Which of 12 crystals that contain hafnium has a volume per atom of 16.2 Å³, within 0.2 Å³? I calculated the volume per atom with r2SCAN+SOC in the unnamed code, one candidate at a time. The mean atomic mass is already known for all candidates, as listed here:

```
candidate         structure  mean atomic mass (u)
Hf3InN4               Pm-3m                    88
HfAg                 P4/nmm                   143
HfTaSi                 Fmmm                   129
HfMoSi                 Fmmm                   101
Hf2TaN                 Cmmm                   138
CaHfO3     cubic perovskite                    53
HfIn3N4               Pm-3m                    72
Ba2HfPbO6            P4/mmm                    76
HfNbN2                 Pmm2                    75
Sr2HfSnO6             Fm-3m                    57
HfTa2NbN4              Pmm2                    86
HfTaC2                 R-3m                    96
```

For crystals that contain hafnium, earlier results show a clear tendency: a higher mean atomic mass mostly comes with a larger volume per atom. I let this guide the choice.

First up is Hf3InN4, with a volume per atom of 12.0 Å³. Falling short of the target, I turned to a crystal with a higher mean atomic mass, Hf2TaN at 138 u. It gives 16.2 Å³. That value is what I was looking for, so the search ends with this crystal.